The electron affinity of films that contain sulfur: looking for a match

We search 11 films that contain sulfur for an electron affinity of 3.473 eV, allowing 0.080 eV either way. One candidate at a time, the electron affinity is calculated with PBEsol+D3(BJ) in GPAW. The atomic positions and cell shapes were relaxed in advance, using PBEsol. Earlier calculations provide the band gap of every candidate, as listed here.

```
candidate,crystal structure,film,band gap (eV)
Zn3HgS4(010),Cm,3.9 Å,2.683
ZnCd2SeS2(100),Imm2,4.1 Å,2.162
Be3Te2S(110),–,"12 Å, S at the surface",2.219
ZnHgS2(11-20),P3m1,7.9 Å,1.566
KLiZnS2(100),I-4m2,3.9 Å,2.620
AlAgS2(110),I-42d,6.0 Å,1.807
SnSeS(110),–,"8 Å, S at the surface",0.673
MgS(110),rock salt,20.1 Å,1.769
MgZn2SeS2(11-20),P3m1,3.9 Å,3.011
Cd2As2SO6(110),–,"11 Å, S at the surface",1.823
GaCuSO(11-20),P3m1,3.5 Å,1.517
```

For films that contain sulfur, earlier results point to an opposite trend: a larger band gap mostly means a smaller electron affinity. That trend guides our choice. The search opens with MgZn2SeS2(11-20), whose calculated electron affinity is 3.175 eV. The value lies below the target, so we turn to Zn3HgS4(010), whose band gap of 2.683 eV is smaller. It comes out at 3.510 eV. That does it: Zn3HgS4(010) gives 3.510 eV, close enough to 3.473 eV, and we needed two runs.